I tried to determine the pressure at which Mg (hcp) reaches a change in volume per atom of -4.6 %, allowing a deviation of 0.5 %. All runs were done with MEAM in LAMMPS. My calculations are limited to the settings 2, 4, 6 and 8 GPa.

At 6 GPa, where I began, the value came out as -11.5 %. With the value too low and only one point so far, I needed a second run to see the trend. At 8 GPa I got -14.1 %. A straight line through the last two runs reaches the target at about 0.7 GPa. The nearest setting I could use was 2 GPa, and it gave -4.7 %. Because this result is within the tolerance of the target, I did not need any further runs.